Searching among crystals of space group R3 that contain oxygen for a given Debye temperature

Which of 9 crystals of space group R3 that contain oxygen has a Debye temperature of 484.0 K, to within 8.0 K? We calculate the Debye temperature with PET-OMat-S in UPET, one candidate at a time. The table below lists the mean atomic mass of each candidate, which is already known.

| candidate | mean atomic mass (u) |
|---|---|
| Li2TaSbO6 | 41 |
| Sc2AlBiO6 | 42 |
| Fe3SeO6 | 34 |
| Li2HfMoO6 | 38 |
| NaLiHfWO6 | 49 |
| Li2TaPO6 | 32 |
| LaAlFe2O6 | 37 |
| TiIn3O6 | 49 |
| Li2TaAsO6 | 37 |

Among crystals of space group R3 that contain oxygen, a higher mean atomic mass has mostly gone together with a lower Debye temperature in earlier results, and this guides our choice.

We begin with Li2HfMoO6, for which the calculation gives 524.0 K.

The value lies above the target. Moving to a higher mean atomic mass, we calculate Li2TaSbO6, whose mean atomic mass is 41 u, and get 609.4 K.

For Li2TaSbO6, the result went the wrong way despite the rule of thumb. Clearly the mean atomic mass does not decide everything, and the search goes on. Since we are above the target, we choose a crystal with a higher mean atomic mass. NaLiHfWO6, at 49 u, gives 487.6 K.

This value is within the tolerance, so this crystal is the one we wanted.